### Crystals that contain aluminium: search by effective hole mass

Among 13 crystals that contain aluminium, a crystal is sought whose effective hole mass is 0.468 mₑ ± 0.100 mₑ. Candidates are calculated one by one with r2SCAN in VASP 6.6.1. All calculations use structures previously relaxed with PBEsol.

Earlier calculations give the following values of minimum direct gap for the candidates.

| candidate | minimum direct gap (eV) |
|---|---|
| YbYAl2O6 (P-3m1) | 4.8 |
| YScAl2O6 (P4/mmm) | 3.0 |
| Al4GaBi3O12 (R3) | 3.1 |
| AlIn6As3P4 (R3m) | 0.7 |
| Al3As2P (P3m1) | 2.7 |
| Al5InP6 (P3m1) | 2.2 |
| Sc6AlInN8 (P-42m) | 2.7 |
| AlGa3Sb4 (R3m) | 0.6 |
| AlN (wurtzite) | 4.8 |
| Sc3Al2N5 (Immm) | 1.5 |
| AlGa6As4P3 (R3m) | 1.4 |
| Al3AsP2 (P3m1) | 2.9 |
| Mg3Al2O6 (R3m) | 4.5 |

In earlier results for crystals that contain aluminium, the effective hole mass mostly rises with the minimum direct gap: a larger minimum direct gap goes with a larger effective hole mass. The candidates are chosen accordingly.

Starting with AlGa6As4P3, the calculated effective hole mass is 0.208 mₑ. The value is below the target, which calls for a larger minimum direct gap. Sc3Al2N5, at 1.5 eV, gives 0.416 mₑ. The tolerance is met, and this crystal is the one looked for. The search took two runs.